Finding a crystal with a given effective electron mass among crystals of four elements

Among 9 crystals of four elements, the task is to identify a crystal whose effective electron mass equals 0.572 mₑ within 0.020 mₑ. Each candidate in turn is calculated with PBEsol in ABINIT 10.8.3. Earlier calculations give the band gap for each candidate, as shown in the following table.

```
candidate    structure  band gap (eV)
Zn3CdTe2Se2         Pm          0.555
Rb2TaNbO6        Fm-3m          1.734
Ba2TiSnO6        Fm-3m          2.931
Si2GeSnO8         Immm          2.452
Al2Ga2InN5         R3m          1.012
Sc2AlIn3N6          Pm          1.733
BaSrHf2O6        I-42m          3.888
ScAl3Ga4P8        Fmm2          1.507
Sr2CaWO6          Pmmn          2.843
```

Earlier results for crystals of four elements indicate that a larger band gap mostly goes together with a larger effective electron mass. The choice of candidates was based on this.

1. The first calculation is made for Al2Ga2InN5 and gives 0.185 mₑ.
2. The value falls short of the target, and the search therefore moves to a larger band gap. For Si2GeSnO8, with a band gap of 2.452 eV, the result is 0.309 mₑ.
3. With the result too low, BaSrHf2O6 is chosen next for its larger band gap of 3.888 eV. It gives 0.624 mₑ.
4. This is too high, so a crystal with a smaller band gap is tried next: Ba2TiSnO6, whose band gap is 2.931 eV. It gives 0.468 mₑ.

After four runs, the search stops here. The band gap of the wanted crystal should lie between 2.931 eV and 3.888 eV, as follows from the results gathered so far and from the rule used to guide the search. No untried candidate has a band gap in this range, and the nearest value found was 0.624 mₑ for BaSrHf2O6.